The share of C replaced by S at which the lattice parameter c of C (R-3m) reaches 21.85 Å, within 0.05 Å, was sought by calculations at the rVV10 level with the unnamed code. Runs are available at 0, 1.92, 3.57 and 6.25 % only.

Initially, 0 % was used, and 20.77 Å was obtained.

A value below the target was obtained in the first run, which used a setting at one end of the range. The search is therefore continued on the one remaining side, with 1.92 %. The result is 21.27 Å.

According to a straight line through the last two runs, the target lies at about 4.1 %. The closest setting available, 3.57 %, gave 21.63 Å.

Although the change was in the right direction, it was insufficient. A run at 6.25 %, further on, yielded 21.85 Å.

This lies within the tolerance, and the search is ended.